Here we look for the strain along [010] under uniaxial stress at which the uniaxial stress of WMoO4 (Cmmm) equals -4.2 GPa, within 0.9 GPa, based on PBE calculations in VASP 6.6.1. Runs are available only at the following settings: -1.5, -0.75, +0.75 and +1.5 %.

The first calculation is done at +0.75 % and comes out at 4.4 GPa.

Going to -0.75 % is the natural next step, because the value is too high and more stretching needs more tensile stress. The run at -0.75 % gives -4.5 GPa.

This is close enough to -4.2 GPa, so no further runs are needed.

An interpolation between the runs puts the point of exactly -4.2 GPa at about -0.699 %.